### Finding the biaxial strain in the (0001) plane that gives Ga4SeS3 (P3m1) the wanted minimum direct gap

For Ga4SeS3 (P3m1), I'm looking for the biaxial strain in the (0001) plane that gives a minimum direct gap of 0.554 eV ± 0.040 eV, using PBE+D3(BJ) in VASP. For this check, the available settings are 0, +1.2, +2.4 and +3.6 %, so the answer has to come from one of those.

The first calculation, at 0 %, gives 1.324 eV. First run: an extreme setting, and the value is too high. There is nothing further out in that direction, so the search moves the other way. +1.2 % gives 1.048 eV. Drawing a straight line through the last two results puts the target near +3.3 %. I ran the nearest setting, +3.6 %, and got 0.547 eV. Close enough to the target of 0.554 eV. Done after three runs.